### Finding a prescribed minimum direct gap within crystals of two elements

Which of 13 crystals of two elements has a minimum direct gap of 2.30 eV, to within 0.20 eV? To answer this, the minimum direct gap is calculated for one candidate at a time, with rev-vdW-DF2 in Quantum ESPRESSO 7.5.

The mean atomic mass is already known for every candidate and is listed in the table below.

| candidate | structure | mean atomic mass (u) |
|---|---|---|
| RuO4 | C2/c | 33.01 |
| CaCl2 | R-3m | 36.99 |
| BN | wurtzite | 12.41 |
| Ge5O6 | P2_1/c | 41.74 |
| InI3 | P2_1/c | 123.88 |
| HBr | Cmc2_1 | 40.46 |
| PbO | zinc blende | 111.60 |
| HBr | P6_3/mmc | 40.46 |
| PtO2 | CdI2 type | 75.69 |
| GeS | Cmcm | 52.34 |
| HgCl2 | Cmc2_1 | 90.50 |
| BeS | zinc blende | 20.54 |
| TeBr | C2/m | 103.75 |

The choice is guided by earlier results for crystals of two elements, in which those with a higher mean atomic mass mostly have a smaller minimum direct gap.

Starting with PtO2, we obtain a minimum direct gap of 1.88 eV. That is too low, so the next candidate is a crystal with a lower mean atomic mass: GeS, whose mean atomic mass is 52.34 u. It gives 0.95 eV. This goes against the rule of thumb: GeS lies further from the target than before. Mean atomic mass is therefore not all that matters, and we carry on. As the result lies below the target, the next choice is RuO4, with a lower mean atomic mass of 33.01 u. It gives 2.39 eV. Since this agrees with 2.30 eV, the crystal sought has been found, after three runs.